Using SevenNet-0 in SevenNet, I searched for the pressure that gives Hf2Ge (I4/mcm) a volume per atom of 19.05 Å³, within 0.05 Å³. I can give results for 0, 3, 6 and 9 GPa only, since these are the settings at which runs are possible.

The run at 0 GPa comes first and gives 19.45 Å³.

Because pressure lowers the volume per atom and the current value is too high, the next setting to try is 6 GPa. It gives 18.69 Å³.

The last two runs, joined by a straight line, point to about 3.2 GPa. I take 3 GPa as the nearest setting and obtain 19.05 Å³.

This falls within the tolerance, so I ended the search.